Sought is a crystal among 8 crystals of four elements whose minimum direct gap lies within 0.10 eV of 5.23 eV. Calculations use PBE0+D3(BJ)-ATM in the unnamed code, one candidate after another. The crystal structures were relaxed beforehand with another method, PBEsol. Each candidate's mean atomic mass is listed here:

```
candidate,structure,mean atomic mass (u)
Y2ScInN4,Cm,49.20
KMgScN2,P-4m2,27.27
CaCdGeP2,P6_3mc,57.41
ZrHfTi2S8,Pm,51.83
V2AlGaSe8,C2,69.20
Sr3Zr2TiO9,Cmmm,42.48
ScAlGa2O6,P1,30.74
Mg3HgTe3S,Pmm2,86.05
```

Since earlier results for crystals of four elements mostly pair a higher mean atomic mass with a smaller minimum direct gap, this trend directs the search.

Candidate one, ZrHfTi2S8, has a minimum direct gap of 1.99 eV. That is too low, so a crystal with a lower mean atomic mass comes next: ScAlGa2O6, with a mean atomic mass of 30.74 u. It gives 5.82 eV. That is too high, so a crystal with a higher mean atomic mass comes next: Sr3Zr2TiO9, with a mean atomic mass of 42.48 u. It gives 5.22 eV. The search therefore ends here, after three runs, with the crystal that reaches 5.23 eV.